Among 13 crystals that contain vanadium, we search for one with an effective hole mass of 2.670 mₑ, within 0.080 mₑ, calculating each candidate in turn with PBEsol in GPAW. The table below shows the minimum direct gap of every candidate, taken from earlier calculations.

| candidate | minimum direct gap (eV) |
|---|---|
| VZn2BO6 (R3) | 2.586 |
| K2LiVS4 (Fddd) | 1.472 |
| YV2BiO8 (I-4) | 2.392 |
| TaNbV2O10 (Pm) | 1.440 |
| VPO5 (C2/m) | 1.946 |
| VInC2 (R3m) | 1.188 |
| MgV2O6 (C2/m) | 2.696 |
| VCu3S4 (P-43m) | 1.388 |
| VBe2BO6 (R3) | 2.969 |
| VCoSi (half-Heusler) | 1.035 |
| VCdBiO6 (P-1) | 0.851 |
| VCu3Se4 (P-43m) | 1.206 |
| Mg2VBO6 (R3) | 3.041 |

Earlier data on crystals that contain vanadium suggest that the minimum direct gap and the effective hole mass rise together: a larger minimum direct gap mostly comes with a larger effective hole mass. The choice of candidates follows this. VPO5 goes first, with an effective hole mass of 2.229 mₑ. To raise the value, we try YV2BiO8, with a minimum direct gap of 2.392 eV, which is larger. It returns 1.454 mₑ. Against expectation, YV2BiO8 takes the result further from the target. The minimum direct gap clearly does not settle everything, and the search goes on. To raise the value, we try Mg2VBO6, with a minimum direct gap of 3.041 eV, which is larger. It returns 2.617 mₑ. With that, the search finds its crystal and ends.